A search among crystals that contain sulfur for a wanted effective hole mass

We seek, among 9 crystals that contain sulfur, a crystal with an effective hole mass of 0.325 mₑ. A deviation of 0.050 mₑ is accepted. Each candidate is calculated separately with LDA, using GPAW. The geometries were not relaxed with the same method. They had been relaxed with r2SCAN in advance. We begin with known results. Earlier calculations provide the band gap of each candidate, as listed below.

\begin{tabular}{lrr}
\hline
candidate & structure & band gap (eV) \\
\hline
Al2TeS2 & I4\_1md & 2.58 \\
Mg3Zn3SeS5 & P3m1 & 1.63 \\
ZnCd9Hg2S12 & Cm & 0.63 \\
BiPS4 & Cmcm & 1.00 \\
Zn2CdHg2S5 & Imm2 & 0.42 \\
CaHgSO & P6\_3mc & 0.67 \\
HfBeAg2S4 & I-42m & 1.73 \\
Y2BeP2S & P-6m2 & 0.87 \\
Ag2GeS3 & Cmc2\_1 & 0.33 \\
\hline
\end{tabular}

The choice is guided by a trend. For crystals that contain sulfur, those with a larger band gap mostly show a larger effective hole mass.

We begin with Zn2CdHg2S5. The result is 0.175 mₑ.

Too low. We move to a larger band gap and select ZnCd9Hg2S12, with 0.63 eV. There the value is 0.234 mₑ.

A straight line through the two latest results suggests a band gap of about 0.95 eV. Since BiPS4 lies nearest, at 1.00 eV, it is calculated next. The value is 1.142 mₑ.

A linear estimate from the last two results points to a band gap near 0.67 eV. The closest candidate left is CaHgSO, with 0.67 eV. Its value is 0.349 mₑ.

The result matches the target of 0.325 mₑ. This crystal is the one sought.